A target density among crystals of four elements

Which of 12 crystals of four elements has a density of 5.102 g/cm³, within 0.200 g/cm³? We calculate the density candidate by candidate with LDA in Quantum ESPRESSO.

The mean atomic mass is already known for every candidate. The table lists it:

\begin{tabular}{lr}
\hline
candidate & mean atomic mass (u) \\
\hline
ZrMnIrGe (F-43m) & 102.8 \\
Hg6Te3SeS2 (Cm) & 144.1 \\
TiAlCN (P4/mmm) & 25.2 \\
Ba2HfTiO6 (Fm-3m) & 59.7 \\
Fe2Co2NiPd (Cm) & 65.8 \\
Cs2LiSbBr6 (P4/mmm) & 87.4 \\
Zr10SiSb6As (P-31m) & 97.0 \\
Mg2AgAuSb2 (P-4m2) & 99.5 \\
ZrHfNi2Si4 (Pm) & 62.4 \\
AlGa3As3P (Pm) & 61.5 \\
ZrPbSeO2 (P4/mmm) & 81.9 \\
LaPd2AsP (I4mm) & 91.5 \\
\hline
\end{tabular}

For crystals of four elements, earlier results link a higher mean atomic mass with a higher density in most cases. The next choice relies on this. For Fe2Co2NiPd, the first candidate, we obtain a density of 9.838 g/cm³. This is too high, so we take a crystal with a lower mean atomic mass next: TiAlCN, whose mean atomic mass is 25.2 u. It gives 4.618 g/cm³. This is too low, so we take a crystal with a higher mean atomic mass next: Ba2HfTiO6, whose mean atomic mass is 59.7 u. It gives 7.559 g/cm³. After three runs, we stop the search. Judging from the results and the rule that guides the search, the wanted crystal has a mean atomic mass between 25.2 u and 59.7 u. No remaining candidate has a mean atomic mass in this interval. Of the computed crystals, TiAlCN comes closest, with 4.618 g/cm³.